The question addressed was at what biaxial strain in the (0001) plane the density of states near the Fermi level of TiNb3Al2C2 (P3m1) would be 0.399 states/eV per atom, with a tolerance of 0.006 states/eV per atom. It was answered by a series of PBE calculations in VASP 6.6.1. The calculations used structures that had previously been relaxed with PBEsol. No settings other than -1.2, 0, +1.2 and +2.4 % could be used for the runs.

At 0 %, the initial calculation yielded 0.381 states/eV per atom.

The value was below the target. To establish the direction of change, a second run was made at −1.2 %, and it gave 0.353 states/eV per atom.

A straight line through the last two results reached the target at about +0.8 %. The nearest available setting was +1.2 %, which gave 0.410 states/eV per atom.

No available setting met the tolerance. The target, 0.399 states/eV per atom, fell between the results at 0 % and +1.2 %, and of these +1.2 % came nearest, giving 0.410 states/eV per atom. Linear interpolation between them suggested a setting of about +0.7 %.